**Finding the share of Zn replaced by Cd that gives Mg4Zn3O7 (C2/m) a chosen formation energy**

The task is to find the share of Zn replaced by Cd at which the formation energy of Mg4Zn3O7 (C2/m) reaches -2.006 eV/atom, within 0.010 eV/atom. We answer this with PBE calculations in the unnamed code. In this workflow the setting can take the values 0, 33.3, 66.7 and 100 % and nothing in between.

The search begins with a run at 100 %, which gives -1.888 eV/atom.

With the first result too high and the first setting already at the edge of the range, there is only one direction left to search. Running 66.7 % next gives -1.937 eV/atom.

From a straight line through the last two points, the target should lie near 20 %. The nearest setting we can use is 33.3 %, and it gives -2.001 eV/atom.

The result is within the tolerance, which ends the search.

For reference, all of the runs are collected here in the order they were carried out.

```
share replaced (%)  formation energy (eV/atom)
100                                     -1.888
66.7                                    -1.937
33.3                                    -2.001
```